Finding the share of Ta replaced by Bi that gives Ta2O5 (Cmmm) a chosen lattice parameter c

Task: find the share of Ta replaced by Bi at which Ta2O5 (Cmmm) has a lattice parameter c of 3.834 Å, give or take 0.001 Å. Each run uses HISS+SOC in the unnamed plane-wave code. Bear in mind that the runs are limited to 0, 8.33, 12.5 and 25 %.

The first run is at 25 %. It gives 3.853 Å. The first setting was the outermost one available. Its value was too high. So the remaining choices all lie on one side. We try 8.33 % next and obtain 3.839 Å. From the last two runs, a linear estimate gives roughly 2.4 %. The closest setting we can use is 0 %. There the value is 3.833 Å. The target is met, so the search finishes.